The aim is to find, among 8 crystals that contain barium, one with a formation energy of −3.69 eV/atom to within 0.09 eV/atom. I compute the formation energy for one candidate at a time using r2SCAN in VASP. The table gives the volume per atom of every candidate, as obtained in earlier calculations.

\begin{tabular}{lr}
\hline
candidate & volume per atom (Å³) \\
\hline
BaSrZrHfO6 (F-43m) & 14.370 \\
Ba3HfGeO7 (I4mm) & 14.783 \\
Ba2NiCu2Se2O2 (I4/mmm) & 18.376 \\
Ba4ZrHf2TiO12 (P4/mmm) & 14.117 \\
BaS2 (Immm) & 30.614 \\
BaCuSb (P6\_3/mmc) & 29.262 \\
Ba3CdO4 (Amm2) & 20.096 \\
Ba4Ge2TeSe4S3 (Pm) & 31.189 \\
\hline
\end{tabular}

Among crystals that contain barium, a larger volume per atom has mostly gone with a higher formation energy in earlier results, and I rely on this to choose among the candidates.

1. The first candidate is Ba3CdO4, for which I obtain −2.34 eV/atom.
2. With the result above the target, I move to Ba4ZrHf2TiO12, whose volume per atom of 14.117 Å³ is smaller. The calculation gives −3.65 eV/atom.

The value agrees with −3.69 eV/atom within the tolerance, so this crystal is the answer to the search.